Among 10 crystals that contain gallium, one with an effective hole mass of 0.326 mₑ is sought. The tolerance is 0.020 mₑ. Calculations run one by one with SIESTA 5.4.2 and optB88-vdW. These calculations start from structures relaxed with PBE.

Earlier calculations give the minimum direct gap of each candidate. The table lists these values.

| candidate | minimum direct gap (eV) |
|---|---|
| Ga2BAsN4 (Pm) | 1.7 |
| Ga2O3 (R-3c) | 2.5 |
| Ga2Se3 (Cc) | 1.0 |
| LiGaS2 (R3m) | 0.6 |
| ScAlGa2N4 (R3m) | 2.0 |
| Ga2InBN4 (Pm) | 1.3 |
| Ga4InN5 (R3m) | 0.6 |
| YScGa2N4 (R3m) | 1.1 |
| GaAlP2 (P3m1) | 1.7 |
| AlGaInAs3 (Imm2) | 0.3 |

The choice of candidate follows a rule for crystals that contain gallium. In earlier results, a larger minimum direct gap mostly came with a larger effective hole mass.

For Ga2InBN4, the first candidate, the effective hole mass is 0.396 mₑ. This is above the target. The next candidate should have a smaller minimum direct gap. The choice is Ga2Se3 (1.0 eV), which gives 0.330 mₑ. This crystal is the one that was looked for.